For SiPbF6 (R-3), we are looking for the biaxial strain in the (10-10) plane that gives a density of 5.483 g/cm³ within 0.005 g/cm³. Each run is a PBEsol calculation in SIESTA 5.4.2. We can carry out the calculations at -1, -0.5, 0 and +0.5 %, and at no other settings.

First up is the run at 0 %, which gives 5.451 g/cm³. So far the result is too low. Since stretching a crystal usually lowers its density, we moved to -1 % next, and that gave 5.515 g/cm³. From the last two points, a straight line hits the target at roughly -0.50 %. The closest setting on offer is -0.5 %, with a result of 5.485 g/cm³. This meets the target of 5.483 g/cm³ within the tolerance, and the search is finished.